Calculations with PBE in the unnamed plane-wave code are used to determine the strain along [001] under uniaxial stress at which Al2Ga2AsN3 (Cm) reaches a transverse strain of 0.26 %, allowing a deviation of 0.04 %. Calculations are available only at -1.5, -0.75, +0.75 and +1.5 %, so the answer can be given only in terms of these settings.

At +1.5 %, the initial run produces −0.38 %. The value obtained so far is too low, and since a crystal that is stretched in one direction usually shrinks across it, the next run was placed at +0.75 %, which gave −0.19 %. A linear estimate from the two latest runs gives about −1.03 % for the target, and the nearest available setting, −0.75 %, produces 0.19 %. The direction was right but the step was too small, so the search moves on to −1.5 %, where the result is 0.39 %. At this point the search stops without success. The results for −1.5 % and −0.75 % enclose the target of 0.26 %, yet these neighbouring settings both miss the tolerance. Of the two, −0.75 % comes closest with 0.19 %, and a linear estimate between them puts the target at approximately −1.01 %.